Selection from crystals of four elements for a given band gap

Search among 8 crystals of four elements for a band gap of 1.283 eV within 0.070 eV, calculating one candidate at a time with vdW-DF-C09 in SIESTA.

The formation energy of each candidate is known from earlier calculations.

```
candidate	structure	formation energy (eV/atom)
Mg2HfTiO6	Fm-3m	-2.841
CaSn3Se2S2	P4/mmm	-1.021
NbInP2I2	P2/m	-0.252
NaLaTi2O6	P4/mmm	-3.367
TaNb2PO10	Pm	-2.539
MgZnCd2S4	Cm	-0.971
Mo2TeSe2S	P3m1	-0.633
CsKMgSe2	P-4m2	-1.006
```

Among crystals of four elements, a higher formation energy has mostly gone with a smaller band gap in earlier results. The choice follows this. Mo2TeSe2S first: 0.560 eV. The value lies below the target, and a candidate with a lower formation energy is taken: CaSn3Se2S2 (-1.021 eV/atom), which gives 0.000 eV. With CaSn3Se2S2 the result moved away from the target. So formation energy is not all that counts, and the search continues. Being too low, the result pointed to a lower formation energy. Mg2HfTiO6 (-2.841 eV/atom) was calculated next and gave 1.249 eV. That meets the target. The search ends with this crystal after three runs.